Which of 14 films that contain gallium has an ionisation energy of 5.859 eV, within 0.050 eV? The ionisation energy is calculated with PBE in VASP 6.6.1, one candidate at a time.

Each candidate's band gap, known from earlier calculations, is given in the following table.

| candidate | crystal structure | film | band gap (eV) |
|---|---|---|---|
| Al4GaAsP4(010) | Cm | 3.9 Å | 2.1 |
| GaAlAs2(100) | C2 | 8.1 Å | 1.1 |
| LiGaS2(11-20) | R3m | 3.6 Å | 3.2 |
| AlGa2As2P(11-20) | P3m1 | 4.0 Å | 1.8 |
| Al3GaSb3As(11-20) | R3m | 10.8 Å | 0.6 |
| Al3Ga2InSb6(100) | C2 | 20.0 Å | 0.6 |
| AlGa2SbAs2(11-20) | P3m1 | 6.3 Å | 0.3 |
| Li2AlGaO4(010) | C2/m | 7.2 Å | 2.6 |
| Al3GaAs3P(11-20) | R3m | 4.0 Å | 1.9 |
| GaAlP2(11-20) | R3m | 9.7 Å | 1.1 |
| Ga3B2SbAs4(11-20) | R3m | 3.9 Å | 1.3 |
| Ga4InP5(100) | Imm2 | 4.0 Å | 1.9 |
| Ga2SbAs(010) | Pmc2_1 | 7.3 Å | 0.4 |
| Ga5Sb2As3(010) | Cm | 4.2 Å | 1.2 |

Earlier results for films that contain gallium show that those with a larger band gap mostly have a higher ionisation energy, and this guides the choice.

GaAlAs2(100) is the first candidate. Its ionisation energy is 5.170 eV. Too low. Next comes Al4GaAsP4(010), whose band gap is larger at 2.1 eV, and it gives 5.847 eV. That value lies within the tolerance, and the search among crystals ends here after two runs.